The target is a maximum zone-centre vibration frequency of 312 cm⁻¹ for MgCdSeS (P3m1), within 2 cm⁻¹. The corresponding share of Cd replaced by Zn is located by a sequence of PBEsol calculations in VASP. The available runs are restricted to 0, 33.3, 66.7 and 100 %, and no intermediate settings can be computed.

A first calculation at 66.7 % gives 342 cm⁻¹. As the result is too high and its dependence on the setting is not yet known, a second run follows at 0 %, which yields 311 cm⁻¹. With this result inside the tolerance, the search ends.